The search covers 9 crystals that contain bismuth and looks for a minimum direct gap of 1.943 eV ± 0.040 eV. Each candidate gets its own LDA calculation in the unnamed code.

Earlier calculations give the mean nearest-neighbour distance of each candidate:

```
candidate,structure,mean nearest-neighbour distance (Å)
Bi2S3,R-3,2.77
LiBiSO,P4/nmm,2.34
SrBiAsO6,P312,1.94
LaBiSe2O,P4/nmm,2.58
Bi2SeO2,I4/mmm,2.48
BiPS4,I-4,2.18
YBiTeO2,I4mm,2.46
WBi2O6,Aea2,1.99
PbBiClO2,Cmcm,2.45
```

Earlier results for crystals that contain bismuth show a trend: as the mean nearest-neighbour distance grows, the minimum direct gap mostly falls. This trend steers the choice of the next candidate.

The candidate LaBiSe2O goes first and gives 0.799 eV.

That is too low, so the next candidate has a smaller mean nearest-neighbour distance: WBi2O6, at 1.99 Å. It gives 1.723 eV.

The result falls short of the target. We move to a smaller mean nearest-neighbour distance and pick SrBiAsO6 (1.94 Å), which gives 1.943 eV.

The result matches the target of 1.943 eV within the tolerance. This is the crystal the search looks for.